## Tuning the volume per atom of Zr2SiGeO8 (Pmm2) by pressure

The task is to find the pressure that brings the volume per atom of Zr2SiGeO8 (Pmm2) to 10.36 Å³ within 0.01 Å³. To this end, calculations were performed with SevenNet-l3i5+D3(BJ) in SevenNet. Only the settings 0, 0.5, 1 and 2 GPa are open to calculation in the present work.

The initial run was made at 0 GPa and produced 10.54 Å³. The value obtained so far is too high. Since pressure lowers the volume per atom, the next run was made at 1 GPa, which gives 10.44 Å³. A straight line through the last two runs reaches the target at about 1.80 GPa. The nearest available setting is 2 GPa, which gave 10.36 Å³. This lies within the tolerance of the target, and the search is concluded after three runs.